The question here is at which biaxial strain in the (001) plane the strain normal to the plane of Ga2InSbN2 (Imm2) reaches 1.14 %, within 0.20 %. We answer it with PBEsol calculations in VASP. The available settings for this search are -2, -1, +1 and +2 %, so the answer has to be taken from these alone.

The initial setting is −1 %, and it gives 0.78 %.

Because a crystal that is stretched in a plane usually gets thinner across it, a result that is too low tells us which side of the range to try next. We therefore choose −2 % and obtain 1.59 %.

The search ends without a setting inside the tolerance. The target of 1.14 % falls between the results for −2 % and −1 %, which are adjacent among the available settings, yet both miss it. −1 % comes closest, with 0.78 %. Interpolating linearly between the two gives an estimate of about −1.4 %.